At which biaxial strain in the (010) plane the volume per atom of Al2NiPt (P2_1) reaches 13.58 Å³, within 0.03 Å³, is determined below by a series of PBE calculations in CP2K. The available runs are restricted to the settings -1.6, -0.8, 0, +0.8 and +1.6 %.

At 0 %, the first run yields 13.72 Å³. It is known that stretching a crystal usually gives it more volume. With the present value too high, the appropriate next setting is -0.8 %, and it gives 13.59 Å³. This meets the target within the tolerance, and the search is concluded.